**Finding the biaxial strain in the (0001) plane that gives SiSn3 (P3m1) the wanted density**

At which biaxial strain in the (0001) plane does SiSn3 (P3m1) have a density of 5.035 g/cm³? We accept a deviation of 0.010 g/cm³. The calculations use PBE in VASP. The available settings are -3, -2, -1 and 0 %. No other values can be used.

First we calculate at -3 %. This gives 5.166 g/cm³. The value so far is too high. Since stretching a crystal usually lowers its density, we move to -2 %. It gives 5.108 g/cm³. A straight line through the last two runs reaches the target at about -0.7 %. The nearest available setting is -1 %. It gives 5.035 g/cm³. We are close enough to 5.035 g/cm³ now, so we stop. In total we made three runs.